The question here is which strain along [100] under uniaxial stress brings the mean nearest-neighbour distance of SrO2 (I4/mmm) to 1.8654 Å, within 0.0007 Å. I ran MACE-MPA-0 in MACE 0.3.16 to find it. The available runs cover -2, -1, 0, +1 and +2 % and nothing in between.

The first run, at 0 %, gives 1.8724 Å. Since the result is too high and one point gives no direction, I add a run at -2 %. It gives 1.8787 Å.

By a linear estimate from the last two runs, the target lies near +2.2 %. I run the closest available setting, +2 %, and get 1.8656 Å. This result meets the target within the tolerance, and three runs were enough.

I list the runs below in the same order as I carried them out.

| strain (%) | mean nearest-neighbour distance (Å) |
|---|---|
| 0 | 1.8724 |
| -2 | 1.8787 |
| 2 | 1.8656 |